We ask at which share of Se replaced by Te the formation energy of In4Se3S (Pm) reaches -0.479 eV/atom, within 0.010 eV/atom. We answer this with MACE-MPA-0+D3(BJ) calculations in MACE 0.3.16. Calculations are available only at 0, 33.3, 66.7 and 100 %.

The first run, at 0 %, gives -0.524 eV/atom. The opening run, at an extreme setting, returns too low a value. This leaves settings on one side only. With 66.7 %, the result is -0.392 eV/atom. A linear estimate from the last two runs points to about 23 %. We run the closest available setting, 33.3 %. This yields -0.452 eV/atom. Settings 0 % and 33.3 % are adjacent, and their results enclose the target of -0.479 eV/atom. Neither is within the tolerance. The search therefore ends without a match. The nearest result is -0.452 eV/atom, obtained with 33.3 %. Interpolation suggests about 21 %.